# Finding the strain along [0001] under uniaxial stress that gives BaTiO3 (R3m) a chosen minimum direct gap

For BaTiO3 (R3m), the question is which strain along [0001] under uniaxial stress gives a minimum direct gap of 2.57 eV, with a tolerance of 0.01 eV. The runs use vdW-DF-cx in SIESTA 5.4.2. Calculations are available only at -1.5, -1, -0.5 and 0 %.

At −1 %, the first calculation gives 2.51 eV. The result lies below the target. Since one run cannot show the direction, a second one is made at −1.5 %. It yields 2.45 eV. By a linear estimate from the last two runs, the target lies at about −0.50 %. The closest setting that can be used is −0.5 %, and it gives 2.57 eV. With 2.57 eV at −0.5 %, the target is met. The search needed three runs.